Our aim was to locate the share of S replaced by Se at which ZrPbS3 (R3m) has a volume per atom of 25.71 Å³, allowing a deviation of 0.10 Å³, and we did this through a series of rev-vdW-DF2 calculations in VASP. Only the settings 0, 33.3, 66.7, 83.3 and 100 % were available for runs, and no values between them have been computed.

At 0 %, the first calculation returned 24.65 Å³.

After the first run, made at an extreme of the range, came out too low, the direction of the search was fixed, and the following run at 66.7 % produced 26.55 Å³.

Drawing a straight line through the two most recent results puts the target near 37 %. We therefore chose 33.3 %, which is as close as the settings allow, and found 25.67 Å³.

Since this is within the tolerance, the search was complete.